Using PBE in FLEUR, we calculate the maximum atomic spin moment of 12 crystals that contain palladium one at a time until we find one at 4.00 μB, within 0.10 μB.

The table below lists the density of states near the Fermi level of each candidate, taken from earlier calculations.

| candidate | DOS within 0.2 eV of the Fermi level (states/eV per atom) |
|---|---|
| VPd2Pb (Heusler) | 1.1 |
| Mn2Co3Pd3 (P-4m2) | 1.1 |
| CrPd3 (R-3m) | 1.2 |
| MnFe2Pd3 (P4/mmm) | 0.7 |
| Co3Pd2 (I4/mmm) | 1.1 |
| VPd3 (I4/mmm) | 0.8 |
| Ni2Pd (Immm) | 1.7 |
| Zn2FePd (P4/mmm) | 0.5 |
| Mn5Pd3Pt2 (P2/m) | 0.4 |
| Ni6Pd (R-3) | 1.7 |
| CoNiPd (I4mm) | 1.1 |
| Ni3Pd (Pmmm) | 1.7 |

Among crystals that contain palladium, a higher density of states near the Fermi level has mostly gone together with a smaller maximum atomic spin moment in earlier results. That trend helps decide which candidate to try next. We started with MnFe2Pd3, which gives 3.70 μB. Too low. We therefore moved to a lower density of states near the Fermi level and took Zn2FePd, with 0.5 states/eV per atom. It yields 2.42 μB. Against the rule of thumb, Zn2FePd takes us further from the target. Clearly the density of states near the Fermi level is not the only factor. Since the value is too low, we picked Mn5Pd3Pt2, which has a lower density of states near the Fermi level of 0.4 states/eV per atom. The result is 3.97 μB. With this value inside the tolerance, the search is complete and this crystal is the answer.